### Searching crystals that contain manganese for a crystal of given density

Goal: find, among 13 crystals that contain manganese, one with a density of 3.6 g/cm³ (±0.3 g/cm³). Each candidate is calculated in turn with MACE-MPA-0 in MACE.

Known mean atomic mass of each candidate:

```
candidate            mean atomic mass (u)
MnCo2Ni4Pt (I4/mmm)                    75
BaMnS3 (P6_3/mmc)                      58
MgMn5Se3S3 (P3m1)                      53
MnFeTe2 (P-3m1)                        91
MnCdTe2 (R3m)                         106
MnFeNi2 (C2/m)                         57
Hf3TaNbMn (R3m)                       144
MnPdSi (P-62m)                         63
Mg5MnTe4Se2 (Cm)                       70
MnCoPdPt (Pmmm)                       104
Mn3Co3Sn2 (P-4m2)                      72
Mn3Ga2Co3 (R-3m)                       60
MnFePdPt (Pmmm)                       103
```

The choice uses a trend from earlier results for crystals that contain manganese: where the mean atomic mass is higher, the density is mostly higher too.

1. Starting with Hf3TaNbMn: 12.5 g/cm³.
2. Above the target. A lower mean atomic mass is tried with Mg5MnTe4Se2 (70 u), which gives 3.7 g/cm³.

So this one matches 3.6 g/cm³, and the search ends here.